Selecting from crystals of space group Imm2 by maximum zone-centre phonon frequency without LO shift

This example searches 16 crystals of space group Imm2 for a maximum zone-centre phonon frequency without LO shift of 435 cm⁻¹, within 20 cm⁻¹. Using UPET 0.3.1 with PET-MAD-S 1.6, we calculate the candidates one by one. The table below lists the volume per atom of each candidate, taken from earlier calculations.

```
candidate,volume per atom (Å³)
GaIn2N3,14.1
HfMoP2,16.0
Zn4CdTe4S,27.8
AlGa4P5,20.3
Hf2TiNb4N7,10.9
LiInCuS3,18.8
Ga2MoB2,12.4
AlGa2SbP2,23.0
AlIn2AsN2,17.3
Tl2MoB2,17.2
GaInBSb3,26.7
Al2Ga3As3N2,17.4
In2MoB2,15.6
Al6InAs2N5,13.8
KInCuS3,21.5
AlIn2SbN2,18.8
```

Earlier results for crystals of space group Imm2 show that those with a larger volume per atom mostly have a lower maximum zone-centre phonon frequency without LO shift, and this guides the choice of candidates.

For the first candidate, AlIn2SbN2, the maximum zone-centre phonon frequency without LO shift is 627 cm⁻¹.

This is above the target. A larger volume per atom should help. AlGa2SbP2 has a volume per atom of 23.0 Å³, and its result is 407 cm⁻¹.

Joining the last two results with a straight line points to a volume per atom near 22.5 Å³. The closest remaining candidate is KInCuS3, at 21.5 Å³, which yields 361 cm⁻¹.

Here the result for KInCuS3 went the wrong way, against what the rule of thumb suggests. The volume per atom is therefore not all that counts. We continue with the search. As the value falls short of the target, a crystal with a smaller volume per atom is chosen next. This is AlGa4P5, at 20.3 Å³, and the result is 435 cm⁻¹.

This crystal therefore meets the target, and the search stops after four runs.